# Worked solution: matching the band gap of LaY3O6 (R3) by choice of biaxial strain in the (0001) plane

I want the biaxial strain in the (0001) plane at which LaY3O6 (R3) has a band gap of 5.66 eV, to within 0.02 eV. To find it, I run HSE06@PBE calculations in GPAW. Before these calculations, I relaxed the crystal structures with PBEsol. Runs are only possible at -1.2, 0, +1.2 and +2.4 %.

The first run, at 0 %, gives 5.92 eV. The value is above the target. To learn which direction lowers it, I run a second point at +1.2 % and get 5.79 eV.

The straight line through the last two runs crosses the target at about +2.4 %. I therefore calculate at +2.4 %, the nearest setting, which yields 5.65 eV. This is within the tolerance, so the search ends here after three runs.